For Pt (fcc), we search for the share of Pt replaced by Ir that gives a Debye temperature of 403.1 K, with a tolerance of 10.0 K. The calculations use PBEsol in Quantum ESPRESSO. Runs can only be done at the following settings: 0, 25, 50, 75 and 100 %.

The first setting is 0 %, which gives 240.1 K. The first run, at the outermost setting, gave a value that is too low. With that, the search can only move in one direction. Next comes 50 %, with a result of 345.6 K. From the last two runs, a linear estimate puts the target at roughly 77 %. We run at 75 %, as close as we can get, and obtain 398.8 K. That falls within the tolerance, so the search is finished.

The table below lists every run described above, in the order in which it was made.

```
share replaced (%)	elastic Debye temperature (K)
0	240.1
50	345.6
75	398.8
```